At what biaxial strain in its plane does the mean nearest-neighbour distance of V2BrClO2 (single layer) reach 2.1991 Å, within 0.0010 Å? Calculations with MACE-MPA-0 in MACE 0.3.16 are used to answer this. Only the settings 0, +0.8, +1.6 and +2.4 % may be used for the runs.

A first run at +2.4 % gives 2.2087 Å.

The search has so far produced a value that is too high. Because stretching a crystal usually moves its atoms apart, it proceeds to +1.6 %, where the result is 2.1990 Å.

That result lies within the tolerance, and the search is complete.